At which biaxial strain in the (001) plane does the density of MgCd3S4 (Cmmm) come to 5.439 g/cm³, within 0.010 g/cm³? This was determined from PBEsol calculations performed in VASP. Runs are available at -3.6, -2.4, -1.2 and 0 % and at no other settings.

The first run was performed at 0 % and gave 5.287 g/cm³. The current result was too low, and given that stretching a crystal usually lowers its density, the appropriate next setting was -1.2 %. This run returned 5.361 g/cm³. A straight line through the last two points reaches the target at about -2.5 %. The nearest available setting is -2.4 %, which gave 5.434 g/cm³. With this value inside the tolerance, the search was concluded.